At which pressure does TaRuPb2O6 (P4/mmm) have a lattice parameter c of 7.89 Å, within 0.01 Å? Calculations with TM in VASP provide the answer. We cannot choose the setting freely, because runs are possible only at 0, 5, 10 and 15 GPa.

Our first run is at 0 GPa. It gives 8.02 Å. Our current result is too high. We know from physics that pressure usually shortens the lattice parameters. This points to 10 GPa as the next setting, and the calculation gives 7.89 Å. The result therefore meets the target of 7.89 Å within the tolerance, and we end the search.